**Debye temperature of crystals of space group C2/c: selection of a candidate**

Among 12 crystals of space group C2/c, one with a Debye temperature of 704.1 K within 20.0 K is sought. Each candidate is calculated separately using PET-OMat-S in UPET 0.3.1. From earlier calculations, the volume per atom of each candidate is known. The values are given in the following table.

\begin{tabular}{lr}
\hline
candidate & volume per atom (Å³) \\
\hline
TaNb3N4 & 10.885 \\
VWN2 & 9.528 \\
Pd3Ir & 14.998 \\
Pt4B3 & 12.268 \\
Hg2As3I & 28.665 \\
Li5HfP3 & 17.581 \\
CsFeTe2 & 39.274 \\
Rb3GaP2 & 42.353 \\
KFeTe2 & 33.140 \\
HfTi2N3 & 10.390 \\
HfNb3N4 & 11.104 \\
RbFeTe2 & 35.728 \\
\hline
\end{tabular}

Among crystals of space group C2/c, a larger volume per atom has mostly gone together with a lower Debye temperature in earlier results, and the choice was made accordingly. The first candidate is TaNb3N4, with a Debye temperature of 633.4 K. Because the result is too low, VWN2 is calculated next, as its volume per atom of 9.528 Å³ is smaller. It gives 702.4 K. Since the result agrees with 704.1 K, this crystal is the one that was looked for.